Locating the thickness of a film with (110) faces at which Cs2PtBr6 (Fm-3m) attains a given electron affinity

The thickness of a film with (110) faces at which the electron affinity of Cs2PtBr6 (Fm-3m) attains 4.387 eV, within 0.030 eV, was located by means of PBEsol calculations in VASP. Runs are available at 3.8, 7.5, 11.3 and 15 Å and at no other settings.

We began at 15 Å, which yielded 5.050 eV.

An extreme setting was used for the first run, and its value exceeded the target. The remaining candidates therefore all lay to one side of it. Moving to 7.5 Å gave 4.744 eV.

The value moved towards the target without reaching it. A further calculation at 3.8 Å returned 4.381 eV.

The target is satisfied at 3.8 Å, where the value is 4.381 eV. This required three runs.